It is to be determined at which share of P replaced by N a volume per atom of 18.6 Å³ ± 0.5 Å³ is obtained for InP (zinc blende). PBE calculations are run in VASP for this. Only the settings 0, 25, 50, 75 and 100 % can be used for the runs.

First, 50 % is tried. This gives 20.8 Å³. The result is too high, and the direction cannot be told from a single run. At 100 %, 16.1 Å³ is then found.

About 73 % is obtained as a linear estimate from the last two runs. 75 % is the nearest setting available, and 18.4 Å³ is found there. Since the tolerance is satisfied, the search stops at this point, after three runs.

All runs described above are listed in the table below, in the order in which they were carried out.

| share replaced (%) | volume per atom (Å³) |
|---|---|
| 50 | 20.8 |
| 100 | 16.1 |
| 75 | 18.4 |